**Target density search in crystals of space group Cm**

This search goes through 8 crystals of space group Cm, calculating the density of each in turn with r2SCAN in the unnamed code, until one reaches 4.4 g/cm³ within 0.1 g/cm³. For guidance, the known mean atomic mass of each candidate appears in the following table.

```
candidate,mean atomic mass (u)
Ga4In2As3P3,68.9
Zn2SeS,60.4
Al3In5As4P4,67.4
NbVRu2N4,50.3
GePb3TeSe3,132.3
Zn2AlAgS3O,47.2
HfSi2Ge3,75.4
Al3Ga2InP6,43.4
```

For crystals of space group Cm, a higher mean atomic mass has mostly gone with a higher density in earlier results. The choice is guided by that. With GePb3TeSe3 as the starting point, the result is 7.2 g/cm³. With the value too high, HfSi2Ge3 is tried next for its lower mean atomic mass of 75.4 u. Result: 6.1 g/cm³. Since the result exceeds the target, Zn2AlAgS3O follows, with a lower mean atomic mass of 47.2 u, and yields 4.4 g/cm³. The search ends here, after three runs: this crystal meets the target, 4.4 g/cm³.